We look for the biaxial strain in the (0001) plane at which Li2Fe3TeO8 (P6_3mc) has a maximum atomic spin moment of 3.81 μB, within 0.01 μB, and run PBEsol calculations in GPAW to find it. A prior relaxation with PBE provides the crystal structures for these calculations. For this question, the data set offers runs at 0, +1.5, +3 and +4.5 % and nowhere else.

The first run, at 0 %, gives 3.54 μB.

A value that is too low at the outermost setting leaves only one direction open. The search therefore tries +3 % next and obtains 3.77 μB.

That step points the right way but falls short, so we go further, to +4.5 %, which yields 3.81 μB.

The result is close enough to the target, and no further run is needed.

The following table records all runs from this section in the order they ran.

| strain (%) | max. spin moment of an atom (μB) |
|---|---|
| 0 | 3.54 |
| 3 | 3.77 |
| 4.5 | 3.81 |